We look for the thickness of a film with (001) faces at which TiB (Pnma) has a mean nearest-neighbour distance of 2.0251 Å. A deviation of up to 0.0030 Å is accepted. Each run is a PBEsol calculation with GPAW. Runs are only possible at 4.5, 6.8, 9.1 and 11.3 Å.

The first run, at 6.8 Å, gives 2.0020 Å. Too low so far. We do not yet know which way to move, so we test 4.5 Å. This gives 1.9602 Å. We moved in the wrong direction. So we switch to the other side and try 9.1 Å. The result is 2.0147 Å. Not far enough yet. Continuing in the same direction, we try 11.3 Å. This gives 2.0271 Å. The result falls within the tolerance. The search is done, with four runs in total.